Among 11 films that contain aluminium, a crystal with an electron affinity of 2.63 eV, within 0.08 eV, is sought. Candidates are calculated one after the other with PBEsol in Quantum ESPRESSO 7.5. The band gap of each candidate, as known from earlier calculations, is listed in the following table.

| candidate | crystal structure | film | band gap (eV) |
|---|---|---|---|
| NbAlO4(100) | C2/m | 17.4 Å | 3.202 |
| Al4GaP5(100) | I-4 | 17.3 Å | 0.856 |
| Al2O3(100) | C2/m | 17.3 Å | 4.255 |
| Al3As2P(100) | I-4m2 | 7.9 Å | 1.073 |
| LiAlO2(001) | P4_12_12 | 14.1 Å | 3.892 |
| Li3Al2GaO6(100) | C2/m | 8.7 Å | 2.449 |
| Al3Ga2InN6(010) | Cm | 4.8 Å | 1.469 |
| Al2GaAs2P(010) | Imm2 | 5.9 Å | 0.356 |
| AlGaB2N4(11-20) | P3m1 | 5.7 Å | 2.082 |
| ScAl2GaO6(10-10) | P-3m1 | 5.4 Å | 2.261 |
| AlGaCu2O4(11-20) | P-3m1 | 5.8 Å | 1.022 |

Among films that contain aluminium, a larger band gap has mostly been found together with a smaller electron affinity in earlier results. The choice of the next candidate is guided by this. A first calculation was made for Al3As2P(100), giving 4.39 eV. That is too high, so the next candidate should have a larger band gap: NbAlO4(100), with a band gap of 3.202 eV. It gives 4.48 eV. The result for NbAlO4(100) moved away from the target, against the rule of thumb, so the band gap is evidently not all that counts. The search was continued. Since the result was too high, Al2O3(100) was chosen next for its larger band gap of 4.255 eV. A value of 2.61 eV was obtained. This crystal is therefore taken to be the one sought, and the search is concluded after three runs.